# Finding the strain along [001] under uniaxial stress that gives RbKCl2 (P4/mmm) the mean nearest-neighbour distance we want

Here we're looking for the strain along [001] under uniaxial stress that gives RbKCl2 (P4/mmm) a mean nearest-neighbour distance of 3.3601 Å, within 0.0010 Å. The calculations are done with PBE+SOC in SIESTA 5.4.2. Keep in mind that the choices are -2.4, -1.6, -0.8 and 0 %. We can't do a run at any other setting.

First try: 0 %, which gives 3.3733 Å. So far the result is too high. The physics helps here: stretching a crystal usually moves its atoms apart. Following that, we pick -1.6 %, which comes out at 3.3600 Å. That's within the tolerance of the target, so we can stop here.